### A target band gap among crystals that contain gallium

Target: a band gap of 0.552 eV, within 0.080 eV, among 13 crystals that contain gallium. Candidates were calculated one by one with PBEsol in FLEUR. Relaxation of the structures had been done with LDA ahead of these runs. The candidates with their known mean atomic mass:

| candidate | mean atomic mass (u) |
|---|---|
| GaInSbAs (R3m) | 95 |
| GaN (wurtzite) | 42 |
| Zr3Ga3In2 (P-6m2) | 89 |
| GaAs (zinc blende) | 72 |
| MgGa2O4 (spinel) | 33 |
| MnGa2Ni (Heusler) | 63 |
| Ga3Te (Fm-3m) | 84 |
| AlGaIn2N4 (Pm) | 48 |
| ScGaN2 (R-3m) | 36 |
| CeAlGaCu3 (P2/m) | 71 |
| Ga3InAs4 (P-43m) | 78 |
| SrGaSO2 (P4/mmm) | 44 |
| GaInN2 (Pmn2_1) | 53 |

Among earlier results for crystals that contain gallium, those with a higher mean atomic mass mostly have a smaller band gap, which guides the choice here. First up is Zr3Ga3In2: its band gap comes out at 0.000 eV. Below the target, hence a lower mean atomic mass: Ga3InAs4, with 78 u, gives 0.248 eV. A straight line through the last two results puts the target at a mean atomic mass of about 65 u. Of those left, MnGa2Ni comes nearest (63 u), and it gives 0.000 eV. For MnGa2Ni the value went the wrong way despite the rule of thumb, which shows that the mean atomic mass does not decide everything. We carried on. Since the value falls short, we chose GaInN2, with a lower mean atomic mass of 53 u, and obtained 0.529 eV. This is the crystal sought, so the search ends here.